## Matching a wanted density within a set of crystals that contain bismuth

The question was which of 11 crystals that contain bismuth had a density of 6.9 g/cm³, within 0.1 g/cm³. The density was calculated with PBE+D3(BJ) in VASP, one candidate at a time. The table below lists the mean atomic mass of the candidates, which was known before the search began.

| candidate | mean atomic mass (u) |
|---|---|
| NbAlBi2Cl2 (P2/m) | 101.5 |
| Bi2Sb2TeSe3S2 (Pm) | 109.0 |
| BiPTe2 (P3m1) | 123.8 |
| TaBiC2 (P6_3mc) | 103.5 |
| BiSbTe2Se (P2_1/m) | 133.0 |
| BiSb6AsSe12 (Pm) | 98.1 |
| InBi2SbS6 (R3m) | 84.7 |
| Nb2Bi2Te3Se5 (Pm) | 115.1 |
| Bi4Sb2Te6Se3 (Cm) | 138.8 |
| LiMgBi (P4/nmm) | 80.1 |
| ScBiTeSe2 (R3m) | 107.9 |

Among crystals that contain bismuth, a higher mean atomic mass had mostly gone with a higher density in earlier results. The choice of candidates followed this trend.

The search began with InBi2SbS6, which gave 5.8 g/cm³. Since the result was too low, the search moved to ScBiTeSe2, a crystal with a higher mean atomic mass of 107.9 u. Its value was 6.6 g/cm³. By a linear estimate through the last two results, the target lay at a mean atomic mass of about 116.6 u. Of those not yet calculated, Nb2Bi2Te3Se5, at 115.1 u, came closest. It gave 6.9 g/cm³. With this, the crystal in question had been found, and the search concluded.